Screening films that contain indium for a given electron affinity

Question: which of 13 films that contain indium reaches an electron affinity of 4.48 eV, within 0.07 eV? Candidates are taken one by one and calculated with PBEsol in VASP.

The band gap of each candidate is known from earlier calculations:

\begin{tabular}{lrrr}
\hline
candidate & crystal structure & film & band gap (eV) \\
\hline
In6PN5(10-10) & P31m & 5.5 Å & 0.738 \\
InAlN2(11-20) & R3m & 5.0 Å & 0.531 \\
In3AsP2(11-20) & P3m1 & 6.3 Å & 0.482 \\
AlInCO(11-20) & P3m1 & 3.5 Å & 1.127 \\
InGaZnO4(11-20) & R3m & 8.3 Å & 1.364 \\
ScAlInN3(010) & Imm2 & 8.9 Å & 1.601 \\
InP(110) & zinc blende & 10.4 Å & 0.990 \\
Al2In3SbP4(010) & Cm & 8.2 Å & 1.202 \\
In2B2AsP3(11-20) & – & 7 Å, As at the surface & 0.540 \\
GaInP2(11-20) & P3m1 & 4.0 Å & 1.844 \\
Sc3InN4(100) & I4/mmm & 9.0 Å & 1.227 \\
TaInO4(001) & – & 8 Å, O at the surface & 2.581 \\
ZnInAgTe3(010) & Cm & 6.7 Å & 0.827 \\
\hline
\end{tabular}

Earlier results for films that contain indium show that those with a larger band gap mostly have a smaller electron affinity. This guides the choice of the next candidate. The first candidate is ZnInAgTe3(010), with an electron affinity of 4.23 eV. Below the target. Next is InAlN2(11-20), with a band gap of 0.531 eV, which is smaller. The calculation gives 4.43 eV. So this crystal meets the target 4.48 eV, and no further candidates need to be checked.